### Thickness of a film with (11-20) faces that gives ZrHf (WC type) the wanted mean nearest-neighbour distance

The workflow varies the thickness of a film with (11-20) faces for ZrHf (WC type). It stops when the calculated mean nearest-neighbour distance is within 0.0020 Å of 2.9983 Å. All runs use PBEsol in GPAW 26.7.0. Only the settings 6.3, 7.9, 9.5 and 11.1 Å are available for runs.

The search starts at 9.5 Å. The result is 3.0079 Å. This value is too high. A single run does not show which direction lowers it. A second run is therefore made at 6.3 Å. It gives 2.9779 Å. One result at 6.3 Å and one at 9.5 Å lie on either side of the target. A run at 7.9 Å falls between these settings. Its result is 2.9973 Å. This meets the tolerance. The workflow ends the search.